Which of 10 crystals of two elements has a minimum direct gap of 5.86 eV, within 0.20 eV? The minimum direct gap is calculated with revPBE in FLEUR MaX-R8.1, one candidate at a time. The crystal structures had been relaxed with PBE before these calculations. The mean atomic mass of each candidate is already known and is listed below.

```
candidate	structure	mean atomic mass (u)
GaP	zinc blende	50.35
Ga2O3	R-3c	37.49
Al2O3	R-3c	20.39
LaCl3	P6_3/m	61.31
CaF2	fluorite	26.02
Al2O3	C2/m	20.39
AgCl	zinc blende	71.66
In2O3	R-3c	55.53
ZnS	zinc blende	48.72
BaS	rock salt	84.70
```

Since earlier results for crystals of two elements show that those with a higher mean atomic mass mostly have a smaller minimum direct gap, the mean atomic mass of each candidate offered a guide to where its minimum direct gap would lie.

For the first candidate, ZnS, the calculated minimum direct gap is 2.14 eV. The result is too low. Turning to a lower mean atomic mass, the next candidate is Al2O3 (R-3c) (20.39 u), which gives 5.94 eV. This crystal is the one that was looked for, and the search ends after two runs.